At which share of Co replaced by Ir does the lattice parameter a of Co4C (Pm-3m) reach 4.08 Å, within 0.02 Å? Calculations with PBE in the unnamed plane-wave code answer this. The available runs use 0, 25, 50, 75 and 100 %, and nothing lies in between.

The first run, at 75 %, gives 3.99 Å. The result lies below the target, and one run leaves the direction open. We therefore calculate at 100 % and find 4.07 Å. The search ends here, since the result matches 4.08 Å within the tolerance.